A screen of crystals that contain vanadium for a chosen density

The task is to find, among 11 crystals that contain vanadium, a crystal with a density of 5.98 g/cm³, within 0.20 g/cm³. Each candidate is calculated in turn with PET-MAD-S 1.6 in UPET 0.3.1. Here are the candidates together with their known mean atomic mass.

```
candidate,structure,mean atomic mass (u)
K2TaVO6,P4/mmm,40.61
ScHfV2W2,Imm2,115.50
TaNb4VN6,P-62m,57.30
VWN,Cm,82.93
Nb2VN3,Pmn2_1,46.46
Hf3TiVN5,Imm2,70.43
V2CN,P4/mmm,31.98
VW2SiGe5,Cm,89.98
VN,wurtzite,32.47
VMoGe4,Cmmm,72.90
ZrVW,Imma,108.67
```

Among crystals that contain vanadium, a higher mean atomic mass has mostly gone with a higher density in earlier results, which helps us decide what to try. The search begins with VMoGe4, which gives 8.26 g/cm³. Too high. We move to Nb2VN3, whose mean atomic mass is lower at 46.46 u, and get 7.59 g/cm³. That is too high, so the next candidate should have a lower mean atomic mass: V2CN, with 31.98 u. It gives 6.04 g/cm³. That matches the target of 5.98 g/cm³, so this is the crystal we were looking for, found after three runs.